Finding a target refractive index among crystals of two elements

Goal: a refractive index of 2.620, to within 0.050. The candidates are 13 crystals of two elements. PBE+D3(BJ) calculations in Quantum ESPRESSO are run for one at a time. The structures were relaxed beforehand with PBEsol, a different method.

Below is the band gap of each candidate, taken from earlier calculations.

| candidate | band gap (eV) |
|---|---|
| BN (wurtzite) | 5.3 |
| CsCl (rock salt) | 5.0 |
| GaN (wurtzite) | 2.0 |
| ZnS (zinc blende) | 2.2 |
| AgCl (rock salt) | 0.9 |
| BeSe (zinc blende) | 2.6 |
| BeTe (zinc blende) | 1.9 |
| NaBr (rock salt) | 4.2 |
| KCl (rock salt) | 5.3 |
| MgF2 (rutile) | 7.1 |
| GaP (zinc blende) | 1.6 |
| SiC5 (P3m1) | 1.2 |
| NaCl (rock salt) | 5.2 |

We can use a trend here. Earlier results for crystals of two elements show that the refractive index is mostly lower where the band gap is larger. This points to the next candidate. For KCl, the first candidate, the calculation gives 1.532. The value is below the target. Next is SiC5, with a smaller band gap of 1.2 eV. It gives 2.613. This is within the tolerance. It is the crystal we were looking for.